The question is which of 16 crystals of space group P3m1 that contain nitrogen reaches a minimum direct gap of 5.0 eV, within 0.1 eV. We answer it by calculating one candidate after the other with PBE in Quantum ESPRESSO. The crystal structures used here had been relaxed beforehand with PBEsol.

We start from the mean atomic mass of the candidates, known in advance and given in the following table.

```
candidate	mean atomic mass (u)
AlGa2N3	34.7
YSc2Ga3N6	39.3
Y3Sc2InN6	46.3
Al2GaN3	27.6
AlGa4BN6	33.4
Y2GaBN4	39.3
Sc2GaN3	33.6
Y3Al2GaN6	39.5
Y3GaN4	49.1
ScBN2	20.9
AlB3N4	14.4
AlGaIn2N4	47.8
Sc2BN3	23.8
AlB3P2N2	18.7
AlIn3N4	53.4
Al2GaIn3N6	46.0
```

A useful guide comes from earlier results for crystals of space group P3m1 that contain nitrogen. Those with a higher mean atomic mass mostly have a smaller minimum direct gap, so we pick candidates with this in mind. We begin with YSc2Ga3N6, for which the calculation gives 1.4 eV. Since we are below the target, we choose a crystal with a lower mean atomic mass. AlB3P2N2, at 18.7 u, gives 1.0 eV. For AlB3P2N2, the result went the wrong way despite the rule of thumb. Clearly the mean atomic mass does not decide everything, and the search goes on. Since we are below the target, we choose a crystal with a lower mean atomic mass. AlB3N4, at 14.4 u, gives 5.0 eV. That is close enough to the target of 5.0 eV, so this crystal is our answer.